Using the unnamed code with r2SCAN+rVV10, we search for the share of N replaced by As that brings the mean nearest-neighbour distance of GaN (wurtzite) to 2.080 Å within 0.010 Å. Runs can be carried out only at 0, 33.3, 50, 83.3 and 100 %, with no intermediate settings.

A first calculation at 83.3 % returns 2.234 Å.
With the result above the target and only one point available, a run at 50 % tests the direction. It returns 2.082 Å.
The search is complete after two runs, since this value matches the target within the tolerance.